Looking for a crystal with a chosen mean nearest-neighbour distance among crystals of two elements

In this part I wanted to find out which of 9 crystals of two elements has a mean nearest-neighbour distance of 2.6129 Å, within 0.0400 Å. I calculated the mean nearest-neighbour distance for one candidate at a time with PBEsol+D3 in SIESTA 5.4.2.

Since the mean atomic mass was already available for all candidates, I collected it in this table.

<table>
<tr><th>candidate</th><th>structure</th><th>mean atomic mass (u)</th></tr>
<tr><td>Na2O</td><td>Pn-3m</td><td>20.66</td></tr>
<tr><td>MgI2</td><td>CdI2 type</td><td>92.70</td></tr>
<tr><td>Al2O3</td><td>C2/m</td><td>20.39</td></tr>
<tr><td>Si5C3</td><td>P-43m</td><td>22.06</td></tr>
<tr><td>SnS2</td><td>CdI2 type</td><td>60.94</td></tr>
<tr><td>MgTe</td><td>NiAs type</td><td>75.95</td></tr>
<tr><td>MgBr2</td><td>CdI2 type</td><td>61.37</td></tr>
<tr><td>InTe</td><td>I4/mmm</td><td>121.21</td></tr>
<tr><td>MgCl2</td><td>CdI2 type</td><td>31.74</td></tr>
</table>

For crystals of two elements, earlier results suggest that the mean nearest-neighbour distance is mostly larger when the mean atomic mass is higher. I used this rule to pick candidates.

1. I began the search with Al2O3 and obtained 1.7904 Å.
2. To bring the result up, I went to MgTe, which has a higher mean atomic mass (75.95 u). Its result was 2.9540 Å.
3. A straight line through the last two results puts the target at a mean atomic mass of about 59.66 u. Of the candidates left, SnS2 (60.94 u) comes nearest, and it gave 2.5862 Å.

I took this crystal as the answer, having made three runs.